# The biaxial strain in the (001) plane that gives K2SnBr6 (Fm-3m) a chosen strain normal to the plane

At what biaxial strain in the (001) plane does the strain normal to the plane of K2SnBr6 (Fm-3m) come to 2.011 %, within a tolerance of 0.200 %? Calculations with SevenNet-0 in SevenNet are used to find out. For this question the available runs cover -1.6, -0.8, +0.8 and +1.6 % only.

Starting at -0.8 %, the calculation gives 0.971 %.

Given that a crystal that is stretched in a plane usually gets thinner across it, a result that is too low calls for a move toward -1.6 %. The run there gives 1.927 %. This meets the target of 2.011 % within the tolerance, and the search is complete.